# Selection of a crystal by density from crystals of space group I4/mmm

Among 13 crystals of space group I4/mmm, we search for one with a density of 6.9 g/cm³, within 0.7 g/cm³. Candidates are calculated one at a time with r2SCAN in VASP 6.6.1.

The candidates, with their known mean atomic mass:

| candidate | mean atomic mass (u) |
|---|---|
| Y | 88.9 |
| Ir | 192.2 |
| ZrB3 | 30.9 |
| Ca | 40.1 |
| Sn | 118.7 |
| Ga3Se | 72.0 |
| LaZn2Re2 | 128.4 |
| NaH | 12.0 |
| Be3C | 9.8 |
| As | 74.9 |
| Rh | 102.9 |
| W | 183.8 |
| NbAg3 | 104.1 |

For crystals of space group I4/mmm, earlier results show mean atomic masses and densities rising together in most cases, and the choice of candidates follows this. The density of ZrB3, the first candidate, comes out as 4.9 g/cm³. The value is below the target. A candidate with a higher mean atomic mass, Ca at 40.1 u, gives 1.5 g/cm³. The result for Ca moved away from the target, against the rule of thumb, so the mean atomic mass does not decide alone. The search continues. To raise the result, As is chosen for its higher mean atomic mass of 74.9 u. It gives 6.3 g/cm³. This crystal satisfies the target within tolerance and is the one sought.